The task is to pick out, from 11 crystals of space group Imm2 that contain platinum, one with a bulk modulus of 176.83 GPa within 8.00 GPa. The candidates are calculated singly with MACE-MPA-0 in MACE. For each candidate, the formation energy is known from calculations done before. The values are:

```
candidate  formation energy (eV/atom)
VNiPt                          −0.425
NiPtRuSi6                      −0.393
CoNiPtSi6                      −0.422
NbNiPt                         −0.506
Al2CoPt                        −0.758
EuAlPtGe2                      −0.759
NiPtMo                         −0.254
Al2CoPt2                       −0.536
FeCoPt                         −0.097
PdPtW                          −0.260
HfPtSe2S2                      −0.804
```

We lean on earlier results for crystals of space group Imm2 that contain platinum, in which a higher formation energy mostly goes together with a higher bulk modulus. The first candidate is VNiPt, and it gives 246.61 GPa. The result is above the target, so the next pick has a lower formation energy. That is Al2CoPt2, with −0.536 eV/atom, and it gives 178.69 GPa. So this is the crystal we were looking for, and the search ends after two runs.